Here the question is which of 13 crystals of space group I4/mmm gives an elastic constant C33 of 577.9 GPa. A deviation of 10.0 GPa is allowed. The elastic constant C33 is calculated candidate by candidate, using PET-MAD-S 1.6 in UPET 0.3.1.

The volume per atom of every candidate is known from earlier calculations. Here they are.

| candidate | volume per atom (Å³) |
|---|---|
| YSc2InN4 | 12.6 |
| V4Ag5 | 15.8 |
| Ti2NbN3 | 10.0 |
| In2TeS2 | 24.2 |
| Nb7V | 17.7 |
| InAu3Sb2 | 23.3 |
| Ba2ZrO4 | 16.9 |
| Ti6Ta | 17.4 |
| Sc3InN4 | 11.7 |
| LaYSi | 27.8 |
| Nb8Au | 18.1 |
| Sc3GaN4 | 10.9 |
| SnPb4Se5 | 29.2 |

Earlier results for crystals of space group I4/mmm show a trend. Those with a larger volume per atom mostly have a lower elastic constant C33. This guides the choice.

First comes Ba2ZrO4. Its result is 197.2 GPa. Too low. The next candidate needs a smaller volume per atom. That is Ti2NbN3, at 10.0 Å³. Its result is 579.7 GPa. The search ends here. This crystal is the one sought.